# Search for the biaxial strain in the (010) plane that gives ZnCdO2 (Pmc2_1) a target mean nearest-neighbour distance

The question is at which biaxial strain in the (010) plane the mean nearest-neighbour distance of ZnCdO2 (Pmc2_1) reaches 2.070 Å, within 0.001 Å. Calculations with PET-OMat-S in UPET 0.3.1 answer it. Calculations can be performed at 0, +0.75, +1.5 and +2.25 % and at no other setting.

Run 1: 0 %. Result: 2.057 Å. Status: the value is too low. Known relation: stretching a crystal usually moves its atoms apart. Next setting: +0.75 %. Result: 2.062 Å. Drawing a straight line through the last two runs puts the target at about +1.95 %. The run is made at +2.25 %, as close as possible. It gives 2.070 Å. The tolerance is met. The search concludes with three runs in total.